The goal is a density of 5.22 g/cm³, to within 0.20 g/cm³, among 9 crystals with the fluorite structure. Candidates are calculated one after another with r2SCAN in the unnamed code.

For all candidates, the mean atomic mass is known in advance:

```
candidate,mean atomic mass (u)
SrF2,42
PdSn2,115
CaF2,26
RhSn2,113
CoGe2,68
SnO2,50
CuSn2,100
CoSi2,38
NiSi2,38
```

In earlier results for crystals with the fluorite structure, mean atomic masses and densities mostly rise together: a higher mean atomic mass, a higher density. The selection follows this trend.

1. The first candidate is SnO2, with a density of 7.69 g/cm³.
2. Since that is too high, CoSi2, with a lower mean atomic mass of 38 u, is next. Result: 5.09 g/cm³.

It meets the target 5.22 g/cm³, and the search ends with this crystal.